Question: at which biaxial strain in the (100) plane does the volume per atom of Al2Ru (Fddd) reach 13.846 Å³, within 0.020 Å³? The answer is obtained from r2SCAN+SOC calculations in the unnamed plane-wave code. Calculations are available only at -1, -0.5, 0, +0.5 and +1 %.

Starting at -1 %, the value obtained is 13.539 Å³.

The result is too low. The next setting, 0 %, was taken on the side indicated by the fact that stretching a crystal usually gives it more volume. It gave 13.745 Å³.

A straight line through the last two results puts the target near +0.49 %. At +0.5 %, the nearest setting available, the value is 13.848 Å³.

The deviation from the target 13.846 Å³ is within the tolerance, so the search stops here.